## Pressure and the density of TiSb (CsCl type)

We seek the pressure at which TiSb (CsCl type) has a density of 7.70 g/cm³, within 0.05 g/cm³. The answer comes from r2SCAN calculations in the unnamed code. Only the settings -1, 0, 9 and 15 GPa are available for runs.

The search begins at 0 GPa, with a result of 7.14 g/cm³. The value so far is too low. It is known that pressure raises the density. The next run therefore used 9 GPa and gave 7.69 g/cm³. The result lies within the tolerance. No further runs are needed.